### A target density among crystals of space group Amm2 that contain oxygen

We search 17 crystals of space group Amm2 that contain oxygen for a density of 5.56 g/cm³, with a tolerance of 0.20 g/cm³. Candidates are calculated one by one using r2SCAN in the unnamed plane-wave code. The following table gives the known mean atomic mass for each candidate.

| candidate | mean atomic mass (u) |
|---|---|
| K2TiTeO6 | 35 |
| Zr3TiO8 | 37 |
| Zr2HfGeO8 | 47 |
| Nb6PbO16 | 44 |
| LiTaO3 | 47 |
| ZrTiAl4O10 | 25 |
| Zr3HfO8 | 48 |
| IrWO5 | 65 |
| BaSrHf2O6 | 68 |
| MgTaVO6 | 39 |
| MgZnSn4O10 | 45 |
| Sr2ZrTiO6 | 41 |
| RbLuTi2O6 | 45 |
| ScVPb2O6 | 61 |
| Zn7CdO8 | 44 |
| Sr2HfTiO6 | 50 |
| Hf3SnO8 | 65 |

For crystals of space group Amm2 that contain oxygen, earlier results link a higher mean atomic mass to a higher density in most cases. The choice of candidates follows this rule.

The search begins with Zr2HfGeO8, which gives 7.06 g/cm³. The value is too high. K2TiTeO6, with a lower mean atomic mass of 35 u, comes next and gives 4.71 g/cm³. Drawing a straight line through the last two results gives a mean atomic mass of about 39 u for the target. Next, then, is MgTaVO6 (39 u), with 4.17 g/cm³. MgTaVO6 went the wrong way relative to the target. The mean atomic mass does not tell the whole story, so the search continues. Since the value is below the target, the next choice is MgZnSn4O10, whose mean atomic mass is higher at 45 u. The result is 5.78 g/cm³. The result exceeds the target. We pick a crystal with a lower mean atomic mass, Nb6PbO16 at 44 u, and obtain 5.67 g/cm³. This crystal meets the target of 5.56 g/cm³, and the search stops here.